For NbMoAs4 (Cm), I searched for the strain along [010] under uniaxial stress that gives a mean nearest-neighbour distance of 2.596 Å within 0.001 Å, using PBEsol in SIESTA. There are no runs outside -1.2, 0, +1.2 and +2.4 %, so intermediate settings cannot be checked.

Starting at +2.4 % gives 2.601 Å. The value so far is too high. Since stretching a crystal usually moves its atoms apart, the next setting to try is 0 %, which gives 2.592 Å. A straight-line estimate through the last two runs gives about +1.1 %. Running the nearest setting, +1.2 %, yields 2.596 Å. That is within the tolerance of the target, so the search stops here after three runs.